### Finding the biaxial strain in the (10-10) plane at which MgZnO2 (R3m) reaches a given density

We want to find the biaxial strain in the (10-10) plane that brings the density of MgZnO2 (R3m) to 4.32 g/cm³, with a tolerance of 0.01 g/cm³, using PBEsol calculations in VASP 6.6.1. The setting cannot be varied freely here, because results can be obtained at -2.25, -1.5, -0.75 and 0 % and at no other values.

We begin at 0 % and obtain 4.26 g/cm³.

So far the value is too low. Since stretching a crystal usually lowers its density, the next setting should lie on the side that corrects this, and we therefore try -1.5 %, which gives 4.32 g/cm³.

The result is within the tolerance of the target, so we stop here, having made two runs.